**Which of the crystals of space group R-3m that contain tellurium comes closest to a target elastic constant C44**

Among 12 crystals of space group R-3m that contain tellurium, which one reaches an elastic constant C44 of 18.41 GPa, within 1.00 GPa? Candidates are calculated one by one with PBEsol in VASP. From earlier calculations, the formation energy of each candidate is already known:

| candidate | formation energy (eV/atom) |
|---|---|
| NaSbTe2 | -0.44 |
| Cd2TeS | -0.35 |
| SnPb4Te3S2 | -0.40 |
| KLaTe2 | -1.45 |
| Bi4Te2Se | -0.21 |
| AgInTe2 | -0.17 |
| KScTe2 | -1.24 |
| KYTe2 | -1.39 |
| SnPbTe2 | -0.33 |
| BaSnTe2 | -0.96 |
| CsBiTe2 | -0.61 |
| Ge3SnTe4 | -0.13 |

For crystals of space group R-3m that contain tellurium, earlier results suggest that a higher formation energy usually comes with a higher elastic constant C44, so the choice follows that trend. First up is Bi4Te2Se, which gives 32.12 GPa. Too high. Moving to a lower formation energy, the next candidate is CsBiTe2 at -0.61 eV/atom, giving 18.71 GPa. With that, the search is over, since this crystal meets the target within tolerance.